We searched for the biaxial strain in the (0001) plane at which Si3N4 (P31c) had a minimum direct gap of 4.92 eV, allowing a deviation of 0.02 eV. All runs used PBEsol in the unnamed plane-wave code. We could only run calculations at -2.4, -1.6, -0.8 and 0 %, so we limited the search to these settings.

At 0 %, the first calculation gave 4.61 eV.
We had started at one end of the range, and the result there was already too low. Because no setting lay further out on that side, the search could only continue in the other direction. The next run used −0.8 % and returned 4.77 eV.
Using a linear estimate from the last two runs, we expected the target at about −1.55 %. The run at −1.6 %, the nearest available setting, gave 4.92 eV.
This result was within the tolerance. At −1.6 %, the value was 4.92 eV, close enough to 4.92 eV, after three runs.